Matching a target bulk modulus within a set of crystals of space group P4/nmm

We calculate the bulk modulus of 12 crystals of space group P4/nmm one by one with PBEsol in the unnamed code until one reaches 126 GPa within 8 GPa. Earlier calculations give the mean nearest-neighbour distance of each candidate, as the following table lists.

```
candidate	mean nearest-neighbour distance (Å)
LiMgSb	2.81
TaSiSb	2.69
NaAuSe	2.86
ZrTiC2	2.16
ThTeO	2.69
ZrVN	2.09
LaPbO	2.64
CoNiPt4	2.60
VSiGe	2.58
HfNbN	2.17
LiMgBi	2.89
Cu2Ag3	2.65
```

Among crystals of space group P4/nmm, a larger mean nearest-neighbour distance mostly goes with a lower bulk modulus, according to earlier results. The search uses this to pick the next candidate. We calculate HfNbN first and obtain 224 GPa. We continue with VSiGe, whose mean nearest-neighbour distance is larger at 2.58 Å, because the last result is too high. This yields 163 GPa. From a linear estimate through the last two results, the target lies at a mean nearest-neighbour distance of about 2.83 Å. The closest remaining crystal, LiMgSb (2.81 Å), gives 43 GPa. Drawing a straight line through the two latest results, we expect the target at a mean nearest-neighbour distance of about 2.65 Å. We take Cu2Ag3, at 2.65 Å the closest left, and obtain 132 GPa. The result matches the target within the tolerance, which identifies this crystal as the one sought.